The effective hole mass of crystals that contain magnesium: a targeted screening

Which of 10 crystals that contain magnesium has an effective hole mass of 1.1 mₑ, within 0.1 mₑ? We calculate the effective hole mass one candidate at a time with PBE+D3(BJ) in VASP. The crystal structures used here had been relaxed beforehand with a different method, PBEsol.

The candidates and their minimum direct gaps, known from earlier calculations, are listed below.

| candidate | minimum direct gap (eV) |
|---|---|
| MgCd2HgTe4 (Cm) | 0.8 |
| Mg7PbTe2Se6 (Amm2) | 2.0 |
| MgZn3TeS3 (P3m1) | 0.4 |
| Mg5TeS4 (R3m) | 1.2 |
| Mg2SiSnN4 (I-4) | 2.5 |
| MgZnO2 (Cm) | 2.0 |
| MgAg2SiS4 (I-4) | 2.0 |
| MgZnSi2O6 (R3) | 4.8 |
| MgZn2CdS4 (P3m1) | 1.9 |
| MgZn2CdO4 (R3m) | 0.6 |

Since earlier results for crystals that contain magnesium show a larger minimum direct gap mostly accompanying a larger effective hole mass, the search among them relied on this tendency.

We begin with MgZnO2, which gives 0.9 mₑ.

The result is below the target, so Mg2SiSnN4, with a larger minimum direct gap of 2.5 eV, is calculated next and gives 1.1 mₑ.

Its value matches the target of 1.1 mₑ within the tolerance, so this crystal is the one the search was looking for.